# Searching crystals that contain chlorine for a chosen volume per atom

This search runs through 12 crystals that contain chlorine, one WC calculation in GPAW 26.7.0 at a time, until a volume per atom of 24.0 Å³, within 0.5 Å³, turns up. For each candidate, the table lists the mean atomic mass, which is known beforehand.

```
candidate   structure  mean atomic mass (u)
K2TiCl6         Fm-3m                    38
CaCl2            Pnnm                    37
Cs2NaLaCl6      Fm-3m                    64
MgCl2          rutile                    32
Mg4PCl5         P-62m                    31
Cu2ICl          P-4m2                    72
CaCl2        fluorite                    37
LiCl         wurtzite                    21
K2SnCl6         Fm-3m                    46
K2MoCl6         Fm-3m                    43
Li4NCl           R-3m                    13
SrCl2            Pnnm                    53
```

Earlier data on crystals that contain chlorine suggest that the mean atomic mass and the volume per atom rise together: a higher mean atomic mass mostly comes with a larger volume per atom. The choice of candidates follows this.

For CaCl2 (Pnnm), the first candidate, the calculation returns 27.5 Å³. To bring the value down, we try Mg4PCl5, with a mean atomic mass of 31 u, which is lower. It returns 24.3 Å³. With that, the search finds its crystal and ends.